Question: at which biaxial strain in its plane does the minimum optical phonon frequency of ZrS2 (single layer) reach 159.8 cm⁻¹, within 2.0 cm⁻¹? Calculations with PET-OMat-S+D3(BJ) in UPET 0.3.1 are used to answer it. The settings at which a run can be performed are -1.5, 0, +1.5 and +3 %, and no intermediate values are available.

The search starts at 0 %, which gives 139.2 cm⁻¹. Too low. A second run at +3 % is needed to see which way the value moves. It gives 126.9 cm⁻¹. The value moved away from the target, so the setting is changed the other way, to −1.5 %. Result: 159.5 cm⁻¹. This meets the target of 159.8 cm⁻¹ within the tolerance, and the search is complete after three runs.